Locating a desired Debye temperature among crystals of space group R-3m

The aim was to identify which of 11 crystals of space group R-3m had a Debye temperature of 655 K within 20 K. Candidates were calculated one after the other with PBEsol in the unnamed plane-wave code. Earlier calculations had provided the mean nearest-neighbour distance for every candidate, as summarised in the following table.

```
candidate  mean nearest-neighbour distance (Å)
ZrW3C4                                    2.18
Ba2CuO2F                                  2.22
CaPbCl4                                   2.88
ZrTaGe2                                   2.63
SnN3                                      1.67
Ti3N2                                     2.07
ZrAlC2                                    2.23
NbW4                                      2.74
LaHfN2                                    2.34
NaCoO2                                    2.02
Ge3Sn3N8                                  2.04
```

For crystals of space group R-3m, earlier results indicated that the Debye temperature was mostly lower when the mean nearest-neighbour distance was larger. The choice of candidates followed this trend. The first candidate was CaPbCl4, with a calculated Debye temperature of 200 K. This result was too low, so a crystal with a smaller mean nearest-neighbour distance was taken next: NaCoO2, with 2.02 Å, gave 671 K. This value fell within the tolerance, so the crystal was accepted and the search was concluded.